Which of 11 crystals of space group Fm-3m has a formation energy of −2.795 eV/atom, within 0.100 eV/atom? We answer this by calculating candidates one by one with r2SCAN+rVV10 in the unnamed code.

The table below lists the mean nearest-neighbour distance of each candidate, taken from earlier calculations.

```
candidate	mean nearest-neighbour distance (Å)
Cs2SiF6	2.0190
La2AlFeO6	2.0503
Ba2ZrPbO6	2.2674
Ba2ScTaO6	2.1880
Ba2TaAlO6	2.1411
Fe7Co	2.5560
Ba2YNbO6	2.2134
Ba2TaRuO6	2.1691
MnFe7	2.5931
TiCoF6	1.8855
Cu7Pd	2.5550
```

For crystals of space group Fm-3m, a larger mean nearest-neighbour distance mostly goes with a higher formation energy, as earlier results show. We use this to choose among the candidates. We begin with Ba2ScTaO6, which gives −3.578 eV/atom. Since the result is too low, we move to Ba2ZrPbO6, whose mean nearest-neighbour distance of 2.2674 Å is larger. Its result is −2.841 eV/atom. The result agrees with −2.795 eV/atom within the tolerance, so this is the crystal that was sought.